Target surface energy across films with (311) faces

Target: a surface energy of 1.1 J/m², within 0.1 J/m². Candidates: 15 films with (311) faces. Method: PET-OMat-S in UPET, one candidate per run. Earlier calculations provide these mean nearest-neighbour distances for the candidates:

```
candidate   crystal structure    film  mean nearest-neighbour distance (Å)
NiAs2(311)           fluorite   8.8 Å                                 2.43
Ni3Si(311)         Cu3Au type   6.3 Å                                 2.28
Au(311)                   fcc   8.6 Å                                 2.84
V(311)                    bcc   6.8 Å                                 2.41
LiAl3(311)         Cu3Au type  12.1 Å                                 2.77
Co3Rh(311)         Cu3Au type   4.3 Å                                 2.37
Mg2Ge(311)       antifluorite   9.6 Å                                 2.66
Ni3Ge(311)         Cu3Au type   6.4 Å                                 2.39
Fe3Pt(311)         Cu3Au type   4.4 Å                                 2.50
Co(311)                   fcc  13.8 Å                                 2.44
Na2Te(311)       antifluorite   8.7 Å                                 2.95
Ni(311)                   fcc  11.5 Å                                 2.43
CoSi2(311)           fluorite   8.0 Å                                 2.30
GaFe3(311)         Cu3Au type   4.3 Å                                 2.43
Be2B(311)        antifluorite  11.0 Å                                 1.92
```

The choice draws on earlier results for films with (311) faces: there, a larger mean nearest-neighbour distance usually comes with a lower surface energy.

Candidate one is Ni(311), at 2.5 J/m².

Since the result lies above the target, Au(311) comes next, with a larger mean nearest-neighbour distance of 2.84 Å. Its value is 0.8 J/m².

By a linear estimate from the last two results, the target lies near a mean nearest-neighbour distance of 2.77 Å. The closest candidate left is LiAl3(311) (2.77 Å), which yields 0.9 J/m².

Linear estimate: a mean nearest-neighbour distance of about 2.63 Å. Nearest remaining candidate: Mg2Ge(311), at 2.66 Å, giving 1.0 J/m².

This crystal fits the target, and no further candidates are needed.